**Finding a target transverse speed of sound among crystals of space group Pm**

This entry searches 10 crystals of space group Pm for a transverse speed of sound of 3.12 km/s, within 0.08 km/s. Each candidate is calculated in turn with PBE in the unnamed plane-wave code. Earlier calculations give the volume per atom of each candidate. They are listed below.

| candidate | volume per atom (Å³) |
|---|---|
| Be2Al3GaO8 | 10.8 |
| MgZnCd2S3O | 21.9 |
| AlGa2As2P | 22.7 |
| Si4GePbN8 | 12.1 |
| Si5GeN8 | 11.0 |
| AlGaIn2N4 | 13.4 |
| SiGe2SnO8 | 10.0 |
| Ga4Sb2AsP | 25.9 |
| Ga3AlN4 | 11.5 |
| AlGa2As2N | 18.8 |

Earlier data on crystals of space group Pm link the volume per atom to the transverse speed of sound. A larger volume per atom there mostly means a lower transverse speed of sound. This directs the search. Starting with SiGe2SnO8 gives 4.57 km/s. Above the target. The search turns to MgZnCd2S3O, whose volume per atom is 21.9 Å³, a larger value. Its result is 1.99 km/s. The value falls short. Moving to a smaller volume per atom, the next candidate is AlGaIn2N4 (13.4 Å³). It gives 3.58 km/s. The result is above the target. The next candidate should have a larger volume per atom. AlGa2As2N, at 18.8 Å³, gives 3.07 km/s. That is close enough to 3.12 km/s. This crystal is the one looked for.